For LaYO3 (C2/m), the thickness of a film with (001) faces giving a minimum direct gap of 4.774 eV (within 0.007 eV) is determined by a series of HSE06 runs in the unnamed code. All calculations were performed on structures relaxed with LDA. No settings other than 5.7, 11.4, 17.2 and 22.9 Å were considered in the runs.

A first run at 22.9 Å gives 4.801 eV.

A value that is too high was obtained in the first run, which used the extreme setting. Only one side is therefore left, and 17.2 Å is run next, giving 4.795 eV.

The direction was correct, though the target was not yet reached. At 11.4 Å, further along, 4.774 eV is obtained.

The target is thus met within the tolerance after three runs.